We seek a crystal among 12 crystals of space group I-42d with a band gap of 0.74 eV, within 0.10 eV. The band gap is computed for one candidate at a time. The calculations use r2SCAN+D3(BJ) in GPAW. The structures used here come from a relaxation with PBEsol. For every candidate, the mean atomic mass is already known. It is listed below.

```
candidate  mean atomic mass (u)
GaCuTe2                      97
Ge2SiN4                      33
LiAlTe2                      72
ZnGeP2                       50
CdSnAs2                      95
GaAgTe2                     108
GaCuSe2                      73
ZnGeN2                       42
MgGeN2                       31
LiGaTe2                      83
MgSiN2                       20
AlCuS2                       39
```

For crystals of space group I-42d, mean atomic masses and band gaps mostly move in opposite directions in earlier results. So a higher mean atomic mass points to a smaller band gap. The choice follows this rule.

The first candidate is MgSiN2. Its band gap comes out as 4.07 eV.

This is too high. So a crystal with a higher mean atomic mass comes next. That is GaCuTe2, with a mean atomic mass of 97 u. It gives 0.79 eV.

This matches the target of 0.74 eV. The crystal sought is found after two runs.